**Adjusting the density of Zn2AlInO5 (P6_3/mmc) by biaxial strain in the (0001) plane**

For Zn2AlInO5 (P6_3/mmc), the task is to locate the biaxial strain in the (0001) plane that gives a density of 5.801 g/cm³, with a tolerance of 0.010 g/cm³. The runs are done with LDA in VASP. Runs exist for -1, 0, +1 and +2 % and for no other settings, so the question has to be answered on this grid.

Our first run is at 0 %. It gives 5.874 g/cm³. Our current result is too high. We know from physics that stretching a crystal usually lowers its density. This points to +2 % as the next setting, and the calculation gives 5.742 g/cm³.

From a straight line through the two latest points, the target should lie near +1.1 %. The closest setting available, +1 %, yields 5.808 g/cm³. This meets the target. The setting sought is +1 %, with 5.808 g/cm³, found after three runs.